I ask at which biaxial strain in the (001) plane the band gap of Si3GeO8 (C2) reaches 6.80 eV, within 0.01 eV, and answer this with HSE06@PBE calculations in GPAW 26.7.0. All structures were relaxed with r2SCAN prior to the calculations reported here. Calculations were feasible at -1, 0, +1 and +2 % and at no other setting.

At 0 %, the first calculation yields 6.83 eV.
This is too high, and a single run does not show which direction to take, so I run a second calculation at +1 %. It gives 6.80 eV.
This matches the target of 6.80 eV within the tolerance, so I stopped the search after two runs.